We calculate the net spin moment per atom of 11 films that contain germanium one after the other with r2SCAN in VASP, until a value lies within 0.030 μB of 1.306 μB. The geometries come from a prior relaxation with PBE.

Earlier calculations give the density of states near the Fermi level of each candidate, listed below.

| candidate | crystal structure | film | DOS within 0.2 eV of the Fermi level (states/eV per atom) |
|---|---|---|---|
| Al2Co3Ge(100) | – | 8 Å, Ge at the surface | 0.57 |
| MnAlGe(100) | – | 10 Å, Mn at the surface | 0.39 |
| MoGeO4(010) | Cmmm | 6.7 Å | 0.29 |
| Fe2SiGe(100) | P2_1 | 4.6 Å | 0.60 |
| Na2Mn3Al5Ge5(100) | – | 10 Å, Na at the surface | 0.41 |
| MnGe(001) | P2_13 | 4.8 Å | 0.53 |
| Mn3Al5Fe2Ge5(100) | – | 10 Å, Fe at the surface | 0.41 |
| Mn3Cr2Al5Ge5(100) | – | 10 Å, Cr at the surface | 0.52 |
| FeGe(001) | P2_13 | 4.7 Å | 0.67 |
| MnGaGe(100) | P4/nmm | 3.9 Å | 0.48 |
| MgMnGe(100) | P4/nmm | 9.7 Å | 0.44 |

Earlier results show a trend for films that contain germanium. Those whose density of states near the Fermi level is higher mostly have a larger net spin moment per atom, and this guides the selection.

1. For Fe2SiGe(100), the first candidate, the net spin moment per atom comes out at 1.140 μB.
2. Since the value is below the target, the next candidate has a higher density of states near the Fermi level: FeGe(001) at 0.67 states/eV per atom, giving 1.279 μB.

The target of 1.306 μB is reached with FeGe(001), at 1.279 μB, after two runs.